Searching crystals that contain carbon for a wanted value of minimum direct gap

The target was a minimum direct gap of 2.6 eV, with a tolerance of 0.2 eV, and the candidates were 11 crystals that contain carbon. Each run used r2SCAN+D3(BJ) in GPAW 26.7.0 and covered a single candidate. We took the crystal structures as previously relaxed with PBE.

The table below listed the candidates with their mean atomic mass, which was known before the search began.

| candidate | structure | mean atomic mass (u) |
|---|---|---|
| Si5GeC6 | P3m1 | 23.8 |
| Al2CS | R3m | 24.5 |
| Al2CS | R-3m | 24.5 |
| NaLiC2 | Imm2 | 13.5 |
| Li2CO3 | C2/c | 12.3 |
| Li3SnC2 | Imm2 | 27.3 |
| ZnSnSeC | I2_12_12_1 | 68.8 |
| Si7SnC8 | P3m1 | 25.7 |
| Si2CO6 | C222 | 18.2 |
| CO2 | R32 | 14.7 |
| SiC | wurtzite | 20.0 |

For crystals that contain carbon, earlier results indicated that a higher mean atomic mass mostly went with a smaller minimum direct gap. We used this to choose among the candidates. A first run was made for Si2CO6, giving 6.7 eV. The last value exceeded the target, so Li3SnC2, with its higher mean atomic mass of 27.3 u, was calculated next, giving 1.0 eV. Since the value was below the target, the search moved to a lower mean atomic mass with SiC, at 20.0 u, which gave 4.5 eV. Treating the last two results as lying on a straight line suggested a mean atomic mass of about 24.0 u, so Si5GeC6, with 23.8 u, was calculated next, yielding 3.6 eV. A straight line through the last two results put the target at a mean atomic mass of about 28.0 u. Of the remaining candidates, Si7SnC8 came nearest, at 25.7 u, and gave 2.7 eV. This crystal met the target within the tolerance, and the search ended after five runs.